# Minimum optical phonon frequency of SiO2 (P4_12_12) tuned by pressure

The question was at which pressure the minimum optical phonon frequency of SiO2 (P4_12_12) came to 79.42 cm⁻¹, within 2.00 cm⁻¹. This was answered by PBEsol calculations in VASP 6.6.1. The runs were limited to 0, 1.5, 3 and 6 GPa. No other settings were possible.

Run 1 was made at 0 GPa and gave 45.58 cm⁻¹. The first run had used a setting at one end of the range, and its result was too low. Only settings on one side were left, so 3 GPa came next. It gave 79.36 cm⁻¹. That met the target within the tolerance. The search was closed after two runs.